We look for the pressure that brings the mean nearest-neighbour distance of ZrTi2GeO8 (Cm) to 1.907 Å, within 0.001 Å, calculating each setting with PBEsol in VASP. The settings available for the runs are 0, 2.5, 5 and 10 GPa, and no others.

We start at 0 GPa and get 1.915 Å. The current value is too high. From physics, pressure usually brings the atoms closer together. That points us to 2.5 GPa, and the run gives 1.908 Å. That is within the tolerance, and the search ends after two runs.